Our goal is an effective hole mass of 1.42 mₑ, within 0.04 mₑ, and the candidates are 9 crystals that contain magnesium. Each is calculated separately with MS2 using VASP 6.6.1. Before these calculations, the crystal structures had been relaxed with a different method, namely PBE.

From earlier calculations, we know the band gap of each candidate. The values are collected in the table below.

```
candidate           band gap (eV)
MgZn2CdO4 (Amm2)            0.762
Mg5ZnO6 (P2/m)              3.628
MgZnCd2Te4 (Cm)             1.337
Mg4SiGeO8 (P3m1)            4.132
Mg2Zn5CdSe8 (R3m)           1.350
MgSiN2 (Pna2_1)             4.294
LiMg6GaO8 (P4/mmm)          2.689
Mg5HgO6 (P2/m)              1.522
MgPbSeS (Pmm2)              0.410
```

Among crystals that contain magnesium, a larger band gap has mostly gone together with a larger effective hole mass in earlier results, and the search uses this to decide which candidate to try. The first candidate is Mg4SiGeO8, and its effective hole mass comes out as 3.66 mₑ. That result is too high, so a crystal with a smaller band gap comes next: MgZn2CdO4, whose band gap is 0.762 eV. It gives 0.51 mₑ. A linear estimate from the last two results places the target at a band gap of roughly 1.736 eV. Among those left, Mg5HgO6, with 1.522 eV, is nearest, and its result is 1.10 mₑ. The result falls short of the target. We therefore choose LiMg6GaO8, with its larger band gap of 2.689 eV, and the calculation gives 1.41 mₑ. This is within the tolerance around the target of 1.42 mₑ, so the crystal sought has been found.